### On the biaxial strain in the (0001) plane required for a specified volume per atom in TiWSe2S2 (P-6m2)

Calculations with r2SCAN+D3(BJ) in VASP 6.6.1 are used to find the biaxial strain in the (0001) plane at which the volume per atom of TiWSe2S2 (P-6m2) matches 20.504 Å³, with a tolerance of 0.070 Å³. Runs were possible at -2.4, -1.2, 0, +1.2 and +2.4 % only, and the discussion below is confined to these settings.

The search begins at 0 %, where the result is 19.763 Å³. At +2.4 %, the calculation gives 20.537 Å³. This setting was selected because the preceding value was too low and because stretching a crystal usually gives it more volume. With this result, the target of 20.504 Å³ is met within the tolerance, and the search concludes after two runs.